# The volume per atom across crystals that contain nickel: finding a match to a target

Which of 8 crystals that contain nickel has a volume per atom of 13.2 Å³, to within 0.1 Å³? We calculate the volume per atom with MACE-MPA-0 in MACE, one candidate at a time. We already have the mean atomic mass for all candidates. These values are listed here.

| candidate | mean atomic mass (u) |
|---|---|
| NiRu (P4/mmm) | 80 |
| NiPd (P4/mmm) | 83 |
| Ni2PdPt (P4mm) | 105 |
| Ni2SiAs (Pmn2_1) | 55 |
| FeCo3Ni3Ge (P4mm) | 60 |
| TaCo8NiMo2 (Pmm2) | 75 |
| CoNiPt2 (Pmmm) | 127 |
| VCo2NiSi2 (P2_1/m) | 47 |

The choice is guided by what earlier results show for crystals that contain nickel, namely that a higher mean atomic mass mostly comes with a larger volume per atom.

1. We calculate NiRu first and obtain 12.5 Å³.
2. The value is below the target, so we turn to a crystal with a higher mean atomic mass. For Ni2PdPt, at 105 u, the result is 13.4 Å³.
3. The value exceeds the target, so we turn to a crystal with a lower mean atomic mass. For NiPd, at 83 u, the result is 13.2 Å³.

That matches 13.2 Å³ within the tolerance, so this crystal is the one sought, found after three runs.